Question: at which share of Sr replaced by Ca does Sr2BrN (R-3m) reach a bulk modulus of 55.3 GPa, to within 0.5 GPa? The answer comes from PET-OMAD-S calculations run in UPET. The available runs cover 0, 25, 50, 75 and 100 %, and nothing in between or beyond.

The search begins at 25 %, with a result of 49.0 GPa. That is too low, and one run doesn't show which way to go, so a second run follows at 50 %. It gives 51.2 GPa. A straight line through the last two runs reaches the target at about 97 %. The nearest available setting is 100 %, which gives 57.6 GPa. Going by a straight line through the last two runs, the target should be at about 82 %. Running at the nearest setting, 75 %, gives 55.3 GPa. This is close enough to the target of 55.3 GPa, and the search ends after four runs.